A wanted minimum direct gap among crystals of four elements

Among 9 crystals of four elements, we seek one whose minimum direct gap is 1.99 eV, to within 0.08 eV. Runs in VASP 6.6.1 with HSE06 give the minimum direct gap candidate by candidate. The crystal structures come from an earlier relaxation with PBE.

The table gives the known mean atomic mass of each candidate.

| candidate | structure | mean atomic mass (u) |
|---|---|---|
| CaCdSeS | Pmm2 | 66 |
| Na2LaLuS4 | C2/m | 61 |
| K2AlAgCl6 | Fm-3m | 43 |
| KTi2BiO6 | Amm2 | 44 |
| NaLi4Tl3S4 | P-43m | 66 |
| ZnHgPbTe3 | P3m1 | 143 |
| YAl2InN4 | P-42m | 39 |
| YScGa4N6 | Cm | 41 |
| AlAuAsBr | R3m | 95 |

Earlier results for crystals of four elements show a trend: as the mean atomic mass grows, the minimum direct gap mostly falls. This trend steers the choice of the next candidate. The first candidate is YScGa4N6, with a minimum direct gap of 3.79 eV. The result exceeds the target. We move to a higher mean atomic mass and pick AlAuAsBr (95 u), which gives 1.77 eV. The result falls short of the target. We move to a lower mean atomic mass and pick NaLi4Tl3S4 (66 u), which gives 2.02 eV. The target is met by NaLi4Tl3S4, at 2.02 eV.